Which of 13 crystals of space group C2/c has a band gap of 1.097 eV, within 0.200 eV? To answer this, the band gap is calculated with r2SCAN in VASP for one candidate after another. Below is a table of the candidates and their known mean atomic mass.

| candidate | mean atomic mass (u) |
|---|---|
| NaCdBO3 | 32 |
| Zn3Al2N4 | 34 |
| MgZnSi2O6 | 24 |
| K2Bi4S7 | 88 |
| TiSi2O6 | 22 |
| TiTaNbN3 | 61 |
| MgVF5 | 24 |
| CaGe2O5 | 33 |
| YIn2N3 | 60 |
| Cd2As3I | 96 |
| RhRu2 | 102 |
| K2Sb4S7 | 61 |
| Hf2N2O | 80 |

For crystals of space group C2/c, earlier results indicate that the band gap is mostly smaller where the mean atomic mass is higher. The choice of candidates follows this trend.

The search begins with RhRu2. Its band gap is 0.000 eV. The result is below the target. We therefore move to a crystal with a lower mean atomic mass, namely Hf2N2O (80 u), which gives 2.519 eV. That is too high. A candidate with a higher mean atomic mass is needed, so Cd2As3I (96 u) comes next and gives 1.089 eV. This crystal meets the requirement, and the search ends here.